Search over strain along [100] under uniaxial stress for a chosen volume per atom of Ta2NbC3 (Immm)

Question: at which strain along [100] under uniaxial stress does the volume per atom of Ta2NbC3 (Immm) reach 10.810 Å³, within 0.010 Å³? Answered with PBEsol calculations in VASP. Only the settings -3.6, -2.4, -1.2 and 0 % are open for runs.

Starting at 0 %, the result is 10.981 Å³.

The last result is too high, and stretching a crystal usually gives it more volume. The next run therefore uses -1.2 % and gives 10.915 Å³.

From a linear estimate, the target lies at about -3.1 %. Running the nearest setting, -3.6 %: 10.787 Å³.

Runs at -3.6 % and -1.2 % enclose the target. The run at -2.4 % in between gives 10.849 Å³.

Neither -3.6 % nor -2.4 % gives a result within the tolerance, although the target of 10.810 Å³ lies between them and no setting lies between the two. The nearer result comes from -3.6 %: 10.787 Å³. Interpolating linearly gives roughly -3.2 % for the setting that would hit the target.